Matching a target work function within a set of films with (001) faces that contain germanium

Which of 8 films with (001) faces that contain germanium has a work function of 4.897 eV, within 0.010 eV? We calculate the work function with rev-vdW-DF2 in CP2K, one candidate at a time. The table lists the mean nearest-neighbour distance for each candidate. These values come from earlier calculations.

```
candidate       crystal structure                     film  mean nearest-neighbour distance (Å)
IrGe(001)                    Pnma                   12.5 Å                               2.4906
MoSiGe(001)                     –   8 Å, Ge at the surface                               2.6186
Ta2NbGe6(001)                   –  14 Å, Ta at the surface                               2.6255
TaNbWGe6(001)                   –   14 Å, W at the surface                               2.6067
TiTaNbGe6(001)                  –  14 Å, Ti at the surface                               2.6336
HfTaNbGe6(001)                  –  14 Å, Hf at the surface                               2.6942
RuGe(001)                   P2_13                    7.3 Å                               2.4861
Cu4GeSb(001)                    –  12 Å, Ge at the surface                               2.5776
```

Earlier results for films with (001) faces that contain germanium show that a larger mean nearest-neighbour distance mostly goes with a smaller work function. This guides the choice.

We calculate Cu4GeSb(001) first. It gives 4.460 eV.

Below the target. Next candidate: RuGe(001), with a smaller mean nearest-neighbour distance of 2.4861 Å. Result: 4.902 eV.

RuGe(001) gives 4.902 eV. This is within the tolerance, so the search ends here after two runs.